Here we look for a crystal among 13 films that contain aluminium with a surface energy of 0.79 J/m², within 0.04 J/m², calculating the surface energy with r2SCAN in VASP candidate by candidate.

Earlier calculations already give the mean nearest-neighbour distance for every candidate, as listed here.

| candidate | crystal structure | film | mean nearest-neighbour distance (Å) |
|---|---|---|---|
| Al2In3As3P2(11-20) | R3m | 6.2 Å | 2.45 |
| AlNiCu(110) | I4mm | 6.2 Å | 2.42 |
| AlAs(10-10) | wurtzite | 10.5 Å | 2.41 |
| AlGa4Sb5(100) | Imm2 | 6.5 Å | 2.65 |
| AlSb(110) | zinc blende | 11.0 Å | 2.66 |
| Al4GaSb5(010) | Imm2 | 10.9 Å | 2.66 |
| CaAl2O4(010) | P2_1/m | 9.4 Å | 1.93 |
| CaLaAlO4(100) | I4mm | 5.6 Å | 2.01 |
| AlIn2SbAs2(11-20) | P3m1 | 8.6 Å | 2.58 |
| Al2O3(11-20) | R3m | 4.5 Å | 1.76 |
| Al3Ga2P5(010) | Cm | 7.7 Å | 2.33 |
| Al3AsPN(010) | Imm2 | 3.7 Å | 2.08 |
| TaAlO4(100) | C2/m | 17.4 Å | 1.86 |

The choice here is guided by earlier results for films that contain aluminium, where a larger mean nearest-neighbour distance has mostly come with a lower surface energy.

The search starts with AlGa4Sb5(100), which gives 0.61 J/m².

To bring the value up, a crystal with a smaller mean nearest-neighbour distance is needed. AlIn2SbAs2(11-20), with a mean nearest-neighbour distance of 2.58 Å, gives 0.47 J/m².

The result for AlIn2SbAs2(11-20) moved away from the target, against the rule of thumb, so the mean nearest-neighbour distance is not all that counts. The search goes on. To bring the value up, a crystal with a smaller mean nearest-neighbour distance is needed. Al3Ga2P5(010), with a mean nearest-neighbour distance of 2.33 Å, gives 0.98 J/m².

A linear estimate from the last two results points to a mean nearest-neighbour distance of about 2.42 Å. AlNiCu(110), at 2.42 Å, is the nearest of those left, and its result is 1.61 J/m².

With AlNiCu(110), the result went the wrong way. The mean nearest-neighbour distance alone does not decide the outcome, and the search carries on. To bring the value down, a crystal with a larger mean nearest-neighbour distance is needed. Al2In3As3P2(11-20), with a mean nearest-neighbour distance of 2.45 Å, gives 0.76 J/m².

This crystal is within the tolerance, and the search is complete.